**A worked search: the minimum direct gap of crystals of two elements**

Which of 16 crystals of two elements had a minimum direct gap of 1.9 eV, within 0.2 eV? To find out, we calculated the minimum direct gap of one candidate at a time, using optB88-vdW in SIESTA 5.4.2. Earlier calculations had given us the formation energy for each candidate. The table below lists them.

| candidate | structure | formation energy (eV/atom) |
|---|---|---|
| Sb2O3 | Pccn | -1.43 |
| Sr3As2 | R-3c | -1.31 |
| TiO2 | P4_2/nmc | -3.34 |
| CdS | wurtzite | -0.80 |
| PbO | P4/nmm | -1.26 |
| PbTe | NiAs type | -0.41 |
| SrO | NiAs type | -3.16 |
| Cu2O | Pn-3m | -0.49 |
| GeTe | wurtzite | 0.03 |
| BaI2 | R-3m | -2.32 |
| ZnSe | zinc blende | -0.68 |
| AlN | zinc blende | -1.82 |
| Ta2O5 | Cmmm | -3.15 |
| Si3Sn | P-4m2 | 0.13 |
| Ta2O5 | I4/mmm | -2.96 |
| HfO2 | Pca2_1 | -3.95 |

We used a trend seen in earlier results for crystals of two elements: those with a higher formation energy mostly had a smaller minimum direct gap. This guided which candidate we picked.

1. Our first calculation was for Sr3As2, which gave 1.0 eV.
2. This was too low, so next we chose a crystal with a lower formation energy: AlN, whose formation energy is -1.82 eV/atom. It gave 4.3 eV.
3. We drew a straight line through the last two results. It reached the target at a formation energy of about -1.45 eV/atom, so we took Sb2O3, the closest remaining candidate at -1.43 eV/atom. It gave 1.9 eV.

The value lay within the tolerance, so this crystal was the one, and the search was complete after three runs.